Calculations with PBE, performed with VASP 6.6.1, are used to establish at which strain along [11-20] under uniaxial stress the transverse strain of Sc2Hf2InN5 (R-3m) comes to −0.205 % within 0.040 %. The settings open to calculation are restricted to -2, -1, +1 and +2 %.

The starting point is −2 %, for which 0.417 % is found. Because the current result is too high and a crystal that is stretched in one direction usually shrinks across it, the search proceeds to +1 %. The value found there is −0.196 %. The deviation from the target of −0.205 % is within the tolerance, so the search stops here, after two runs in all.